The question considered here is which thickness of a film with (001) faces brings the band gap of MgO (rock salt) to 3.69 eV, to within 0.01 eV. It is answered by calculations in Quantum ESPRESSO with PBEsol. Runs were possible at 6.3, 8.4, 10.5 and 12.6 Å only, and the discussion below is confined to these settings.

Beginning at 10.5 Å, the first run returns 3.66 eV. This value is below the target, and a single run does not reveal in which direction the setting should change. A second calculation is therefore made at 8.4 Å, giving 3.61 eV. The previous step took the value further from the target. Reversing direction, a run at 12.6 Å yields 3.69 eV. This is sufficiently close to the target value of 3.69 eV, and the search ends here.

The entries below correspond to the runs just described and are given in the order of execution.

```
thickness (Å)  band gap (eV)
10.5                    3.66
8.4                     3.61
12.6                    3.69
```